At which pressure does SiGeP2 (P3m1) reach a lattice parameter c of 8.17 Å, within 0.01 Å? This is answered with rVV10 calculations in the unnamed plane-wave code. Only the settings 0, 0.5, 1 and 2 GPa are available for calculation.

At 0 GPa, the first run yields 8.34 Å. The search has so far given a value that is too high. We used the fact that pressure usually shortens the lattice parameters to choose the next setting. That setting is 0.5 GPa. The result is 8.25 Å. A linear estimate from the last two runs places the target near 0.94 GPa. The run at 1 GPa, the nearest available setting, gives 8.17 Å. This is within the tolerance. The search is complete.